The task is to find, among 11 crystals that contain magnesium, one whose effective electron mass equals 0.548 mₑ within 0.020 mₑ. Calculations with LDA in CP2K 2026.2 are done one candidate at a time. The structures used here come from an earlier relaxation with PBEsol.

For each candidate, the band gap has already been calculated. We collect these values here.

```
candidate,structure,band gap (eV)
MgTlCl3,P6_3/mmc,4.1
MgHgGeSnO6,R3,1.2
MgCdGeSnO6,R3,1.9
Mg3SeS2,P31m,2.7
Mg3CdO4,Cm,1.2
MgZn4Hg3S8,Pm,0.5
MgZnHgTe3,Imm2,0.7
MgGe2SnN4,Cm,0.7
MgZn6CdO8,Cm,0.7
MgAlGa3CdO8,R3m,2.5
MgScGaO4,R3m,3.1
```

We draw on earlier results for crystals that contain magnesium. In these, a larger band gap usually comes with a larger effective electron mass. The search is guided accordingly. First, MgHgGeSnO6 is calculated. Its effective electron mass is 0.201 mₑ. This is too low. The next candidate should have a larger band gap. We take MgTlCl3, with a band gap of 4.1 eV. It gives 0.548 mₑ. The result matches the target of 0.548 mₑ. This crystal is the one sought.